The task is to find the pressure at which LiCuO2 (C2/m) has a density of 4.60 g/cm³, to within 0.03 g/cm³, using calculations with optB88-vdW in SIESTA. The calculations in this exercise can only be run at the following settings: 0, 2.5, 5 and 10 GPa.

A first run at 0 GPa gives a value of 4.44 g/cm³.

Since the value is too low and pressure raises the density, there is no need to test settings on the other side. The next run, at 2.5 GPa, produces 4.59 g/cm³.

This lies within the tolerance of the target, so the search ends here.